This study seeks the biaxial strain in its plane that brings the ionisation energy of Sb2Te3 (single layer) to 5.13 eV, within 0.02 eV, by means of PBEsol calculations with Quantum ESPRESSO. The available runs are restricted to settings of 0, +1.5, +3 and +6 %.

The search starts at +6 % and returns 5.30 eV.

A result that is too high at the outermost setting leaves only one direction open. The subsequent run therefore used +3 %, for which the value was 5.13 eV.

This value lies within the tolerance, and the search therefore ends after two runs.